At what strain along [1-100] under uniaxial stress does GaSe (P6_3/mmc) arrive at a band gap of 0.466 eV, give or take 0.010 eV? The search below answers this with rVV10 calculations in the unnamed plane-wave code. Because runs can only be performed at -1.5, -0.75, 0, +0.75 and +1.5 %, the question comes down to choosing among these settings.

At -0.75 %, the opening run comes out at 0.429 eV. That is too low, but a single run does not reveal which way to go, so a second run follows at +0.75 %. It gives 0.309 eV. On a linear estimate, the target lies at about -1.21 %. The nearest setting that can be used is -1.5 %, and it gives 0.486 eV. In the end no setting hits the mark. The neighbouring settings -1.5 % and -0.75 % give results that bracket the target of 0.466 eV, yet neither falls within the tolerance. The closer of the two is -1.5 %, at 0.486 eV, and a straight line between the two results would reach the target at roughly -1.24 %.